We seek the strain along [0001] under uniaxial stress for which the calculated density of states near the Fermi level of GePb3C2 (P3m1) equals 0.280 states/eV per atom within 0.005 states/eV per atom. All runs use PBEsol in GPAW. Calculations are available only at the following settings: 0, +1.5, +3 and +4.5 %.

We begin at 0 %, which yields 0.218 states/eV per atom. Since the first run sat at the end of the available range and fell short of the target, the remaining candidates all lie on one side. +1.5 % is taken next and yields 0.244 states/eV per atom.

From a linear estimate based on the last two runs, the target should be reached at roughly +3.6 %. The nearest available setting is +3 %, so the next run is made there. It gives 0.282 states/eV per atom. The answer is therefore +3 %, which gives 0.282 states/eV per atom. The search required three runs.